This section asks which biaxial strain in the (001) plane gives Si2GeSn (P-4m2) a volume per atom of 24.11 Å³, within 0.07 Å³. Each run is a PET-OMat-S calculation in UPET 0.3.1. We can run calculations at -2.4, -1.2, 0, +1.2 and +2.4 %, and at no other settings.

The search begins at 0 %, with a result of 24.87 Å³. It is well established that stretching a crystal usually gives it more volume. With the current value too high, the sensible next choice is −1.2 %, and it yields 24.52 Å³. A straight line through the last two runs reaches the target at about −2.6 %. The nearest available setting is −2.4 %, which gives 24.16 Å³. Since this lies within the tolerance, no further runs are needed.